**Search over strain along [1-100] under uniaxial stress for a target band gap of Al5Ga2As5P2 (R3m)**

Using VASP 6.6.1 with PBE, I looked for the strain along [1-100] under uniaxial stress at which the band gap of Al5Ga2As5P2 (R3m) came to 1.09 eV, allowing a deviation of 0.02 eV. Runs were possible at -4.5, -3, -1.5 and 0 % and at no other settings.

Starting at -3 %, I got 0.85 eV. The value was below the target, but a single run gave no direction, so I tried -1.5 % as well. That gave 1.03 eV.

The step was in the right direction but too small. Going further to 0 % gave 1.13 eV. The search ended without a match. 1.09 eV lay between the results for the neighbouring settings -1.5 % and 0 %, yet both missed it by more than the tolerance. I reported 0 %, which gave 1.13 eV, as the closest. Linear interpolation between the two put the target at roughly -0.6 %.